## Selecting among crystals of three elements by refractive index

Calculations with VASP 6.6.1 at the PBEsol level are applied to 12 crystals of three elements, one at a time, to find a crystal whose refractive index is 1.6 within 0.1.

For each of the candidates, the minimum direct gap has already been calculated in earlier work, and these values are collected in the table below.

```
candidate          minimum direct gap (eV)
LiBeN (P2_1/c)                       2.822
ZnAl2Se4 (I-4)                       2.192
Cu2SiO3 (Cmc2_1)                     1.500
NbBiO4 (Cmmm)                        1.345
K2BrCl (R-3m)                        4.497
MgZnO2 (I4_1/amd)                    3.085
VTl3Se4 (I-43m)                      1.508
Rb3As5O9 (P31m)                      3.010
Sc2Ge2O7 (C2/m)                      4.399
B3SbAs2 (P3m1)                       1.504
Mg3CdO4 (Amm2)                       1.713
LuAgS2 (R-3m)                        2.130
```

Earlier results for crystals of three elements show that those with a larger minimum direct gap mostly have a lower refractive index, and this trend guided the choice of candidates.

The first candidate is LuAgS2, whose refractive index comes out as 2.9. As the result exceeds the target, the search turns to a crystal with a larger minimum direct gap, namely Sc2Ge2O7 (4.399 eV), and obtains 2.0. Because the last value is too high, K2BrCl is chosen next for its larger minimum direct gap of 4.497 eV, yielding 1.6. As this result meets the target within the tolerance, this crystal is the one being looked for, and the search was complete after three runs.